This section searches 12 crystals that contain tin for a mean nearest-neighbour distance of 2.895 Å, within 0.030 Å. Each candidate is calculated in turn with vdW-DF-cx in SIESTA. For every candidate, the mean atomic mass is already known. It is given in the table below.

| candidate | mean atomic mass (u) |
|---|---|
| ZrTiSn2S8 (P2/m) | 52.75 |
| Cu2SnSb (P-6m2) | 91.89 |
| SnO2 (P4_2/nmc) | 50.24 |
| ZrTiSn2Te8 (P2/m) | 116.44 |
| Ca2HfSnO6 (C2/m) | 47.34 |
| HfCu2SnO4 (Cm) | 61.04 |
| TiSn3O8 (I-42m) | 44.33 |
| Zn2Sn3O5 (R-3m) | 56.69 |
| Sn8SeS7 (P2/m) | 78.32 |
| ZrTiSn2Se8 (P2/m) | 84.02 |
| GeSnO2 (Cm) | 55.83 |
| Pd4SnTe5Se5 (P3m1) | 105.15 |

The choice of candidates is guided by earlier results. For crystals that contain tin, those with a higher mean atomic mass mostly have a larger mean nearest-neighbour distance.

Candidate 1 is ZrTiSn2S8, with a mean nearest-neighbour distance of 2.528 Å.

The target is higher than this. A higher mean atomic mass is needed. Sn8SeS7, with 78.32 u, yields 2.908 Å.

The target of 2.895 Å is reached within the tolerance. This crystal is the answer, found after two runs.